The question addressed here is what biaxial strain in the (110) plane gives InAs (zinc blende) a volume per atom of 29.0 Å³, within 0.1 Å³. It is answered by a sequence of GFN1-xTB calculations in tblite 0.8.0. Calculations are available only at the following settings: 0, +1, +2 and +3 %.

The initial setting is 0 %, and the corresponding result is 28.2 Å³. So far the result is too low. It is known that stretching a crystal usually gives it more volume. The search therefore moves to +2 %, which yields 28.7 Å³. The straight line defined by the last two runs meets the target at approximately +3.2 %. The next run is therefore made at +3 %, the nearest available setting, giving 29.0 Å³. The deviation from the target is within the tolerance, and the search stops here.

The runs described above are listed below in the order in which they were carried out.

| strain (%) | volume per atom (Å³) |
|---|---|
| 0 | 28.2 |
| 2 | 28.7 |
| 3 | 29.0 |